Target: a band gap of 5.49 eV (tolerance 0.03 eV) for SiO2 (rutile), to be reached by adjusting the biaxial strain in the (001) plane. Method rev-vdW-DF2, code VASP. Calculations are limited to -2, -1, 0, +1 and +2 %.

Run 1, at 0 %: 5.29 eV. Since one run cannot show the direction, and the value is below the target, the next run is at -1 %. It yields 5.47 eV. This is within the tolerance, and the search ends after two runs.